## The strain along [100] under uniaxial stress required for a chosen density in ReW2MoTe8 (Pm)

The problem is to find the strain along [100] under uniaxial stress at which the density of ReW2MoTe8 (Pm) reaches 9.408 g/cm³, within 0.005 g/cm³. Calculations with PBE+D3(BJ) in VASP 6.6.1 are used to answer it. Runs may be carried out at -1.6, -0.8, 0, +0.8 and +1.6 %, and at no other settings.

Starting at 0 %, we obtain 9.434 g/cm³. As the value found so far is too high and stretching a crystal usually lowers its density, the search continues with +1.6 %. The result at this setting is 9.381 g/cm³. A straight line through the last two runs reaches the target at about +0.78 %. The nearest available setting is +0.8 %, which gives 9.407 g/cm³. This value is close enough to 9.408 g/cm³, and the search is complete after three runs.